The target is a volume per atom of 17.69 Å³ for Nb2O5 (C2/m), with a tolerance of 0.02 Å³. The setting varied is strain along [100] under uniaxial stress, and each point is calculated with PBEsol in the unnamed plane-wave code. Only -0.8, 0, +0.8 and +1.6 % can be used as settings for the runs.

We start at -0.8 % and obtain 17.56 Å³.

Because stretching a crystal usually gives it more volume, a value that is too low points to +0.8 % as the next setting. That run gives 17.80 Å³.

A linear estimate from the last two points gives about +0.07 %. The closest setting available, 0 %, gives 17.68 Å³.

That matches the target of 17.69 Å³ within the tolerance, and the search stops here.

The table gives every run in the order of execution.

| strain (%) | volume per atom (Å³) |
|---|---|
| -0.8 | 17.56 |
| 0.8 | 17.80 |
| 0 | 17.68 |